The task is to find the biaxial strain in the (0001) plane at which Ga3InP4 (R3m) has an in-plane stress of 2.654 GPa, to within 0.500 GPa. The answer is sought through PBEsol calculations in Quantum ESPRESSO. The settings open to calculation are restricted to -3, -1.5, +1.5 and +3 %.

A first run at +3 % gives 4.628 GPa. The last value was too high, and more stretching needs more tensile stress. Accordingly, -1.5 % is tried next and yields -2.722 GPa. Linear estimation from the last two runs suggests +1.8 %. Taking the nearest available setting, +1.5 %, one obtains 2.443 GPa. That result lies within the tolerance, and the search is complete.